Which of 10 films with (10-10) faces that contain ruthenium has a work function of 5.30 eV, within 0.04 eV? We answer this by calculating candidates one by one with PBE in GPAW. Earlier calculations give the mean nearest-neighbour distance for every candidate, as listed in the following table.

| candidate | crystal structure | film | mean nearest-neighbour distance (Å) |
|---|---|---|---|
| FeRu4(10-10) | – | 12 Å, Fe at the surface | 2.609 |
| Fe4Ni3Ru2(10-10) | – | 10 Å, Ru at the surface | 2.442 |
| Al2Ru(10-10) | – | 7 Å, Ru at the surface | 2.571 |
| IrRu2(10-10) | – | 7 Å, Ir at the surface | 2.618 |
| NiRu2(10-10) | – | 7 Å, Ni at the surface | 2.549 |
| CoRu4(10-10) | – | 12 Å, Co at the surface | 2.596 |
| Al6Cu2Ru(10-10) | P-3m1 | 7.1 Å | 2.462 |
| Ru(10-10) | – | 12 Å, Ru at the surface | 2.636 |
| PtRu2(10-10) | – | 7 Å, Pt at the surface | 2.628 |
| IrRu4(10-10) | – | 12 Å, Ir at the surface | 2.636 |

In earlier results for films with (10-10) faces that contain ruthenium, the mean nearest-neighbour distance and the work function mostly rise together, those with a larger mean nearest-neighbour distance having a larger work function. We follow this trend in choosing. For Al6Cu2Ru(10-10), the first candidate, the result is 4.28 eV. That falls short, so a crystal with a larger mean nearest-neighbour distance is next. For IrRu4(10-10), with a mean nearest-neighbour distance of 2.636 Å, we find 5.30 eV. This crystal is the one we were looking for, found after two runs.